## Screening crystals of space group R32 by mean nearest-neighbour distance

A mean nearest-neighbour distance of 2.963 Å, within 0.030 Å, is sought among 14 crystals of space group R32. The mean nearest-neighbour distance of each candidate is obtained separately from a PBE calculation in SIESTA.

For each candidate, the table gives the mean atomic mass, which is known in advance.

\begin{tabular}{lr}
\hline
candidate & mean atomic mass (u) \\
\hline
CdTiO3 & 41.7 \\
Au5Sb & 184.4 \\
Mg5Pb & 54.8 \\
BaLaSn2O6 & 61.0 \\
Ni6Bi5Sb & 126.6 \\
Ta3Nb3Si2 & 109.7 \\
LaSn2PbO6 & 68.0 \\
CdPbO3 & 73.5 \\
Ta3Nb3Pb2 & 154.5 \\
Ta3Nb3Sn2 & 132.4 \\
Ta2InCuO6 & 63.6 \\
KLiNb2O6 & 32.8 \\
Ba2Sc3Au3O8 & 70.5 \\
Ta3Nb3Ge2 & 120.9 \\
\hline
\end{tabular}

Among crystals of space group R32, a higher mean atomic mass has generally gone together with a larger mean nearest-neighbour distance in earlier results, which helps to decide which candidate to try.

Starting with Ta3Nb3Ge2, the calculation gives 2.666 Å. The value is too low, which points to a higher mean atomic mass. The next choice, Ta3Nb3Pb2 at 154.5 u, yields 2.769 Å. That is too low, so a crystal with a higher mean atomic mass is chosen next: Au5Sb, whose mean atomic mass is 184.4 u. It gives 2.945 Å. This result lies within the tolerance, and the crystal is the one sought.